# The Young's modulus across crystals that contain oxygen and how to locate a target value

The task is to find, among 9 crystals that contain oxygen, one whose Young's modulus is 180 GPa to within 8 GPa. Each candidate is calculated in turn with MACE-MPA-0 in MACE 0.3.16. From earlier calculations we already know the volume per atom of every candidate. These values are collected in the following table.

```
candidate,structure,volume per atom (Å³)
Si2GeSnO8,P-1,9.5
CaMgPt3O8,R3m,12.8
Mg6SnO7,R-3m,10.6
NbAlO4,P2_1,10.2
CaMgCr4O8,F-43m,11.6
Sr2MnInO5F,Pmmm,13.5
CaHfTiPbO6,Pm,13.4
CaZrAl2O6,P4/mmm,10.0
CaLi2Si2O6,R-3,13.8
```

Among crystals that contain oxygen, a larger volume per atom has mostly gone with a lower Young's modulus in earlier results. This tells us where to look first.

We start with CaMgPt3O8. Its Young's modulus is 105 GPa.

To bring the result up, we pick a crystal with a smaller volume per atom, namely CaMgCr4O8 at 11.6 Å³. The calculation gives 140 GPa.

Drawing a straight line through the two latest results, we expect the target at a volume per atom of about 10.2 Å³. We take NbAlO4, at 10.2 Å³, and obtain 213 GPa.

A linear estimate from the last two results points to a volume per atom near 10.8 Å³. The closest remaining candidate is Mg6SnO7 (10.6 Å³), which gives 158 GPa.

After four runs, the search ends without a match. The results so far, together with the rule that guided the search, place the wanted crystal at a volume per atom between 10.2 Å³ and 10.6 Å³, but none of the untried candidates falls in that range. The closest result was that of Mg6SnO7, at 158 GPa.